**Volume per atom of HfNb2MoN4 (Cm) as a function of strain along [001] under uniaxial stress**

For HfNb2MoN4 (Cm), the strain along [001] under uniaxial stress is adjusted until the calculated volume per atom lies within 0.009 Å³ of 10.714 Å³. All runs use PET-MAD-S 1.6 in UPET. Runs can be performed at -1.5, -0.75, 0, +0.75 and +1.5 %, and at no other setting.

The search begins at 0 %, where the value obtained is 10.667 Å³.

Present result: too low. Relevant relation: stretching a crystal usually gives it more volume. Next setting: +0.75 %. Result at +0.75 %: 10.711 Å³.

The result lies within the tolerance, so the search ends here.